We seek, among 10 elemental crystals, one whose Drude plasma energy is 9.20 eV within 0.07 eV, calculating the Drude plasma energy of one candidate at a time with optB88-vdW in SIESTA 5.4.2.

Earlier calculations give the following values of volume per atom for the candidates.

```
candidate,volume per atom (Å³)
Ir (fcc),14.67
Ir (hcp),14.76
Pt (hcp),15.92
Cu (fcc),11.70
Mo (bcc),15.87
Li (bcc),19.76
Zn (hcp),14.05
Pt (fcc),15.78
Re (fcc),15.03
Cd (hcp),21.91
```

In earlier results for elemental crystals, the Drude plasma energy is mostly lower where the volume per atom is larger. This is used to select among the candidates.

For Ir (fcc), the first candidate, the Drude plasma energy is 10.47 eV. Since the last result is too high, the next candidate has a larger volume per atom: Li, at 19.76 Å³, giving 6.78 eV. Estimate (straight line, last two results): volume per atom of 16.42 Å³. Remaining candidate closest to it: Pt (hcp), 15.92 Å³. Result: 7.82 eV. Below the target, so the choice moves to a smaller volume per atom. Ir (hcp) (14.76 Å³) gives 9.16 eV. The result matches the target 9.20 eV, so this is the crystal looked for. The search stops after four runs.